## Search over pressure for a chosen change in volume per atom of Ag3Sb (Cu3Au type)

For Ag3Sb (Cu3Au type), the pressure is sought at which the change in volume per atom comes to -9.211 % (within 0.500 %). Calculations with PET-OMat-S in UPET were used for this. The available settings are limited to 5, 10, 15 and 20 GPa.

The initial run was done at 5 GPa and yields -5.497 %.

15 GPa was taken next, giving -12.596 %. This follows because the first run, made at an extreme setting, was too high, so only settings on one side were left.

From a straight line through the two most recent results, the target should be met near 10.2 GPa. The run was made at 10 GPa, the nearest possible setting, giving -9.458 %.

With this, the tolerance is satisfied and the search was stopped.